**Tuning the change in volume per atom of CdSn3O4 (Pmm2) by pressure**

This section finds the pressure at which the change in volume per atom of CdSn3O4 (Pmm2) comes to -10.444 %, within 0.300 %, using calculations with PBE+D3(BJ) in VASP. Calculations are available only at 1.5, 3, 4.5 and 6 GPa.

The first run, at 3 GPa, gives -6.418 %. As the value exceeds the target and the direction is not yet known, the next run is at 6 GPa. It gives -10.646 %. Since the value is now within the tolerance, no further runs are needed. The search took two runs in all. Between the runs, a value of exactly -10.444 % would lie at roughly 5.86 GPa.